### Picking a crystal with a set shear modulus from crystals that contain niobium

Among 10 crystals that contain niobium, we look for one with a shear modulus of 135.38 GPa, within 3.00 GPa, calculating each candidate separately with PET-MAD-S 1.6 in UPET. Below, the formation energy of each candidate is given as found in earlier calculations.

```
candidate         formation energy (eV/atom)
TaNb (CsCl type)                      −0.006
Nb4AsP3 (C2)                          −1.022
NbBi (I4_1md)                          0.183
TaNbVC3 (Imm2)                        −0.656
Ta2Nb2CN3 (Cmmm)                      −1.072
NbAl3 (I4/mmm)                        −0.472
HfTiNbN3 (P3m1)                       −1.695
Hf2NbVN4 (P-1)                        −1.574
TaNbMo3 (Cm)                          −0.103
Nb2W3 (Fmmm)                          −0.037
```

Within crystals that contain niobium, those with a higher formation energy have mostly shown a lower shear modulus in earlier results, and this guides the search.

For TaNbMo3, the first candidate, the calculated shear modulus is 79.45 GPa. The result lies below the target. The next candidate therefore has a lower formation energy: Ta2Nb2CN3, at −1.072 eV/atom, which gives 130.46 GPa. Too low. A lower formation energy should help, so Hf2NbVN4 (−1.574 eV/atom) comes next and yields 133.58 GPa. With this result, the search has found its crystal after three runs.